Tuning the Debye temperature of Si3Sn (P3m1) through the share of Sn replaced by Ge

This section searches for the share of Sn replaced by Ge at which Si3Sn (P3m1) has a Debye temperature of 351.47 K, within 7.00 K. The runs use MACE-MPA-0 in MACE. No values are stored for settings other than 0, 33.3, 66.7 and 100 %.

First, at 66.7 %: 446.35 K.

Too high so far. A single point cannot tell which way the value moves, so another run is made at 100 %, giving 480.20 K.

The last step went the wrong way, so the next run is on the other side, at 33.3 %. It gives 392.56 K.

A straight line through the last two runs reaches the target at about 2 %. The nearest available setting is 0 %, which gives 347.80 K.

That result is close enough to 351.47 K, and the search stops after four runs.